The question is at which biaxial strain in the (100) plane the minimum direct gap of GaInAsP (Pmm2) reaches 0.31 eV, within 0.02 eV. We answer it with PBE+D3(BJ) calculations in SIESTA. Keep in mind that the calculations are available at -1, -0.5, 0, +0.5 and +1 % and at no other settings.

We start at 0 %. This gives 0.34 eV. That is too high, and a single run does not tell us which way to move. A second run at -0.5 % gives 0.42 eV. Since the last step went the wrong way, we go to the other side, to +1 %, and get 0.17 eV. Since the results at 0 % and +1 % bracket the target, we try +0.5 %, which lies between them. The result is 0.26 eV. Between the neighbouring settings 0 % and +0.5 % the result passes through the target of 0.31 eV, but neither setting lands inside the tolerance. The best available is 0 %, giving 0.34 eV. A straight-line estimate places the crossing near +0.19 %.

The table below lists all runs described above, in the order in which they were made.

| strain (%) | minimum direct gap (eV) |
|---|---|
| 0 | 0.34 |
| -0.5 | 0.42 |
| 1 | 0.17 |
| 0.5 | 0.26 |